The task here is to find, among 14 films with (010) faces that contain oxygen, a crystal whose electron affinity is 4.1 eV within 0.2 eV. Each candidate is calculated in turn with r2SCAN in VASP 6.6.1. The geometries entering these calculations come from an earlier relaxation with PBE.

Earlier calculations provide the band gap of every candidate. These values are collected in the following table.

```
candidate       crystal structure    film  band gap (eV)
Li2AlGaO4(010)               C2/m   7.2 Å           3.08
Li2ZrO3(010)                 C2/c  13.6 Å           3.37
ZrHfO4(010)                P2_1/c   9.8 Å           4.55
GeSnO4(010)                Pmn2_1   9.3 Å           1.98
NbAlO4(010)                  Cmmm  13.2 Å           2.06
SnSiO4(010)                  Cmmm   6.5 Å           2.01
TiO2(010)                    Pnma   7.5 Å           3.65
RbAlO2(010)                Pna2_1  11.9 Å           3.39
Pb2O3(010)                 P2_1/c  11.5 Å           1.09
GePbO4(010)                  Cmmm  13.7 Å           0.22
SiGeO4(010)                  Cmmm  12.4 Å           2.60
Ta2O5(010)                   Cmmm  19.7 Å           1.33
Al2O3(010)                   Pnnm   9.7 Å           3.75
MgBe3O4(010)                   Cm   7.1 Å           4.61
```

The search is guided by a trend seen in earlier results for films with (010) faces that contain oxygen, namely that those with a larger band gap mostly have a smaller electron affinity.

We begin with ZrHfO4(010), whose electron affinity comes out at 3.5 eV.

Too low. Following the rule of thumb, we move to a smaller band gap and calculate Al2O3(010) (3.75 eV), which gives 4.1 eV.

This time the target is met. Al2O3(010) gives 4.1 eV, found after two runs.